The task is to find a crystal with a band gap of 9.30 eV, within 0.20 eV, among 10 crystals with the rock-salt structure. Calculations run one by one with PBE+D3(BJ) in GPAW. Before these calculations, the geometries were relaxed with PBEsol.

The table lists the mean atomic mass of all candidates, known beforehand.

```
candidate  mean atomic mass (u)
AlN                        20.5
HgTe                      164.1
LiI                        66.9
LiF                        13.0
MgTe                       76.0
SrSe                       83.3
BaTe                      132.5
MgO                        20.2
NaI                        74.9
SiC                        20.0
```

Known trend for crystals with the rock-salt structure: as mean atomic mass rises, band gap mostly falls. The choice of candidates follows this.

The search starts with BaTe, which gives 1.49 eV. Too low. So the next pick has a lower mean atomic mass. LiF, with 13.0 u, gives 9.24 eV. The target was 9.30 eV. This crystal meets it. No further candidates are needed.